Target: a lattice parameter b of 5.982 Å for Mg2SiO4 (Pnma), within 0.005 Å. Setting varied: pressure. Method: PET-OMat-S+D3(BJ) in UPET 0.3.1. Values are available at 0, 2.5, 5 and 7.5 GPa. Other settings have no entries.

First run: at 2.5 GPa, 5.945 Å. Because pressure usually shortens the lattice parameters, a value that is too low calls for a move to 0 GPa. The run with 0 GPa gives 5.985 Å. This meets the target of 5.982 Å. The setting is 0 GPa, with 5.985 Å. The search took two runs.